The aim here is to find the biaxial strain in the (001) plane at which the effective hole mass of BaBiClO2 (Cmcm) reaches 2.279 mₑ within 0.020 mₑ, using LDA calculations in the unnamed code. Runs are available at -2, -1, 0 and +1 % and at no other settings, which means the setting in question can only be one of these.

The first run, at 0 %, gives 2.511 mₑ. Since the value is too high and one run cannot indicate the direction, a second calculation is carried out at +1 %, with a result of 2.589 mₑ. That step led in the wrong direction, and a run on the opposite side, at -1 %, yields 2.383 mₑ. Drawing a straight line through the two most recent points puts the target at roughly -2.0 %, and the run at -2 %, the nearest available setting, yields 2.269 mₑ. Since the value is within the tolerance, the search ends at this run, having used four runs in total.